Among 12 crystals with the Heusler structure, a crystal with a Young's modulus of 264 GPa, within 5 GPa, is sought. Each Young's modulus comes from a MACE-MPA-0 calculation in MACE, done one candidate after another. For the candidates, earlier calculations provide the mean nearest-neighbour distance listed here.

| candidate | mean nearest-neighbour distance (Å) |
|---|---|
| SrCaCd2 | 3.44 |
| V2CrFe | 2.50 |
| PrMg2Cd | 3.15 |
| Al2CoPt | 2.57 |
| TiZn2Ni | 2.60 |
| LiMg2Hg | 2.93 |
| ZnCo2As | 2.51 |
| ZrCo2Sn | 2.71 |
| TiFeCo2 | 2.52 |
| AgAuPb2 | 3.17 |
| InFeCo2 | 2.59 |
| MgCdAg2 | 2.91 |

Guiding the choice here is a trend from earlier results for crystals with the Heusler structure, in which a larger mean nearest-neighbour distance mostly comes with a lower Young's modulus.

The search begins with LiMg2Hg, which gives 48 GPa. Since the result is too low, V2CrFe is chosen for its smaller mean nearest-neighbour distance (2.50 Å). It gives 265 GPa. This is within the tolerance of the target, so this crystal is the one sought.